A crystal with a set elastic constant C13, sought among crystals of space group R-3m that contain aluminium

The task is to find, among 9 crystals of space group R-3m that contain aluminium, a crystal whose elastic constant C13 is 48.01 GPa, with a tolerance of 2.00 GPa. Each candidate is calculated in turn using PET-MAD-S 1.6 in UPET. Each candidate's formation energy, known from earlier work of this kind, is given in the table that follows.

| candidate | formation energy (eV/atom) |
|---|---|
| AlAuTe2 | -0.18 |
| AlCuTe2 | -0.20 |
| YAl4N5 | -1.40 |
| Zn6AlBi | 0.12 |
| Y4AlN5 | -1.76 |
| ZnAl4Pd | -0.35 |
| Al4GaN5 | -1.23 |
| ZrAlN2 | -1.50 |
| ScAl2InN4 | -1.19 |

Among crystals of space group R-3m that contain aluminium, a higher formation energy has mostly gone together with a lower elastic constant C13 in earlier results, and this is used to choose among the candidates.

The search begins with ZrAlN2, for which the calculation gives 95.56 GPa. Since the value exceeds the target, the next candidate should have a higher formation energy. This is Zn6AlBi, at 0.12 eV/atom, which yields 41.06 GPa. The last two results, taken on a straight line, point to a formation energy of about -0.09 eV/atom. We therefore take AlAuTe2, whose formation energy of -0.18 eV/atom is nearest, and obtain 52.83 GPa. This brings the search to a close after three runs. The target was 48.01 GPa, and the results indicate that the wanted crystal should have a formation energy between -0.18 eV/atom and 0.12 eV/atom. Since no untried candidate lies between these values, nothing further is computed. The best approach came from AlAuTe2, at 52.83 GPa.